The search covers 11 crystals of three elements. The goal is a band gap of 1.21 eV, within 0.07 eV. One by one, candidates get an r2SCAN calculation in GPAW. The crystal structures were relaxed beforehand with a different method, PBE. One property is known from the start: the mean atomic mass. The table lists it for every candidate.

```
candidate,structure,mean atomic mass (u)
GaInP2,Pmc2_1,61.62
AlB3P4,P-43m,22.91
GaInBi2,P3m1,150.63
ZrPdSi2,P4/mmm,63.45
CrFe2Ni,P4mm,55.59
NaBiS2,P4/mmm,74.02
Co3CuAg2,P3m1,76.01
NaFeN,P6_3mc,30.95
Mg2ZnO3,P-3m1,27.00
ZrGeO4,Cmmm,37.98
Ba2HfTe4,I4/mmm,137.65
```

A rule of thumb guides the next pick. In earlier results for crystals of three elements, those with a higher mean atomic mass mostly have a smaller band gap.

We start with ZrGeO4. The result is 1.80 eV. To bring the value down, we need a higher mean atomic mass. GaInP2 has 61.62 u and gives 1.27 eV. That is close enough to 1.21 eV. The search among the crystals ends here.